# Finding the biaxial strain in the (0001) plane that gives Al2Ga4As3N3 (P3m1) a chosen density

For Al2Ga4As3N3 (P3m1), we look for the biaxial strain in the (0001) plane that gives a density of 5.33 g/cm³, to within 0.01 g/cm³. Each run is an LDA calculation in CP2K 2026.2. Only the settings -3, -2, -1 and 0 % are open to calculation, and no values in between can be tried.

The first run, at 0 %, gives 5.20 g/cm³.

So far the value is too low. Physics gives a clear hint here: stretching a crystal usually lowers its density. Following that hint, we move to −1 % and obtain 5.27 g/cm³.

The last two points, joined by a straight line, reach the target at about −1.9 %. At −2 %, the nearest setting, the result is 5.34 g/cm³.

This meets the tolerance, and no further runs are needed.